# Pressure required for a given density of MnPt3 (Cu3Au type)

At which pressure does the density of MnPt3 (Cu3Au type) equal 17.9 g/cm³, within 0.1 g/cm³? PET-OMat-S calculations in UPET are used to answer this. Runs are available at 0, 3, 6 and 12 GPa and at no intermediate or further settings.

The first calculation is done at 0 GPa and gives 17.6 g/cm³. The result so far is too low. Since pressure raises the density, the next run used 6 GPa, which gave 18.1 g/cm³.

The straight line through the two most recent results crosses the target at about 3.6 GPa. At 3 GPa, the nearest setting available, the result is 17.9 g/cm³. This meets the target within the tolerance. The search stops here, with three runs made in total.